### The band gap of crystals that contain tin and the closest match to a target

The task is to find, among 11 crystals that contain tin, one with a band gap of 1.2 eV within 0.1 eV. Candidates are calculated one by one with PBE in VASP.

Each candidate's mean nearest-neighbour distance, as found in earlier calculations, appears in the table below.

```
candidate            mean nearest-neighbour distance (Å)
InAg2Sn (P-6m2)                                     2.99
HfTi2SnS8 (C222)                                    2.42
AgAuSn2 (P3m1)                                      2.85
GeSnC14 (P-42m)                                     1.68
Mg3SnPb2Se6 (C2/m)                                  2.86
NbFeSn2O6 (P4/mmm)                                  2.12
GeSn3O8 (Pmmm)                                      2.02
LiAgSnAs2 (P-4m2)                                   2.67
Hf2TiSnO8 (P-42m)                                   1.98
KNaLa2Sn4O12 (Pmm2)                                 2.20
CaSn (Cmcm)                                         3.11
```

Among crystals that contain tin, a larger mean nearest-neighbour distance has mostly gone with a smaller band gap in earlier results, and the search uses this as a guide. The calculation for InAg2Sn comes first and yields 0.0 eV. The value is too low. With a smaller mean nearest-neighbour distance of 2.42 Å, HfTi2SnS8 is next and gives 0.3 eV. To raise the result, a crystal with a smaller mean nearest-neighbour distance is taken: Hf2TiSnO8 (1.98 Å). Its result is 3.2 eV. Drawing a straight line through the last two results gives a mean nearest-neighbour distance of about 2.28 Å. KNaLa2Sn4O12, with 2.20 Å, lies nearest and yields 1.2 eV. Its result meets the target of 1.2 eV within the tolerance, and the search among the crystals ends.